The question here is which biaxial strain in the (110) plane brings the density of Ga2CdSe4 (I-4) to 5.022 g/cm³, within 0.008 g/cm³. We answer it with PET-OMat-S calculations in UPET 0.3.1. The choice is limited to the settings that can actually be calculated, namely -0.75, 0, +0.75 and +1.5 %.

We start at 0 % and get 4.969 g/cm³. The value so far is too low. Since stretching a crystal usually lowers its density, the next setting to try is -0.75 %, which gives 5.020 g/cm³. This is close enough to the target of 5.022 g/cm³, and the search stops.